For SrCl2 (Pnnm), the thickness of a film with (100) faces was sought at which the calculated minimum direct gap equals 5.730 eV within 0.006 eV. All runs used r2SCAN in VASP. Runs are restricted to 6.6, 9.9, 13.2 and 16.5 Å.

Starting at 9.9 Å, the calculation yields 5.759 eV. To see which way to move from a value that is too high, the setting is changed to 6.6 Å, where the result is 5.859 eV. The last step went the wrong way, so the next run is at 16.5 Å, on the other side, and gives 5.732 eV. Thus 16.5 Å is the setting sought, with 5.732 eV, reached in three runs.